## The strain along [001] under uniaxial stress needed for a given band gap of SnO2 (rutile)

The aim is a band gap of 1.08 eV for SnO2 (rutile), within 0.01 eV, by changing the strain along [001] under uniaxial stress. Each setting was calculated with PBEsol, using VASP. Since the calculations can only be done at -3, -2, -1 and 0 %, the question really comes down to which of these settings gets closest.

The first run, at 0 %, gives 0.88 eV. Starting at an extreme setting has a useful consequence here: the value was too low, so every remaining candidate lies on the same side. The next run used −2 % and returned 1.01 eV. From the last two runs, a linear estimate gives about −3.1 %. Taking the nearest available setting, −3 %, the result is 1.08 eV. This is close enough to the target of 1.08 eV, and the search ends after three runs.

Below are all the runs described above, listed in the order I made them.

```
strain (%)	band gap (eV)
0	0.88
-2	1.01
-3	1.08
```